# Finding a target effective hole mass among crystals that contain germanium

Among 15 crystals that contain germanium, we want one whose effective hole mass is 0.714 mₑ, within 0.100 mₑ. The effective hole mass is calculated for each candidate in turn, with r2SCAN in GPAW.

For each candidate, the band gap from earlier calculations is listed below.

```json
[
  {"candidate": "Si2GeSnO8 (Imm2)", "band gap (eV)": 3.51},
  {"candidate": "MgGeN2 (R-3m)", "band gap (eV)": 3.02},
  {"candidate": "SiGeO4 (Cmmm)", "band gap (eV)": 3.96},
  {"candidate": "HfGeSn2O8 (Cmm2)", "band gap (eV)": 2.57},
  {"candidate": "MgCdWGeO6 (R3)", "band gap (eV)": 1.88},
  {"candidate": "GeSnC2 (Cm)", "band gap (eV)": 2.23},
  {"candidate": "ZrSi2GeO8 (Cm)", "band gap (eV)": 4.41},
  {"candidate": "Si8GeSn3 (C2)", "band gap (eV)": 0.49},
  {"candidate": "ZrHf2GeO8 (P2/m)", "band gap (eV)": 3.19},
  {"candidate": "Ge2O3 (P2_1/c)", "band gap (eV)": 2.17},
  {"candidate": "SiGe2 (Imma)", "band gap (eV)": 0.62},
  {"candidate": "Zr2SiGeO8 (I-4)", "band gap (eV)": 4.67},
  {"candidate": "HfGeO4 (R-3m)", "band gap (eV)": 2.03},
  {"candidate": "ZrHf2GeO8 (Pmm2)", "band gap (eV)": 4.43},
  {"candidate": "Ge2PbTe2Se (P3m1)", "band gap (eV)": 0.82}
]
```

The choice is guided by earlier results for crystals that contain germanium, where a larger band gap usually came with a larger effective hole mass.

1. For the first candidate, SiGeO4, the effective hole mass is 1.290 mₑ.
2. Since the value is too high, we try MgGeN2, which has a smaller band gap of 3.02 eV. Result: 0.673 mₑ.

The search is done, since this crystal is the match. Total: two runs.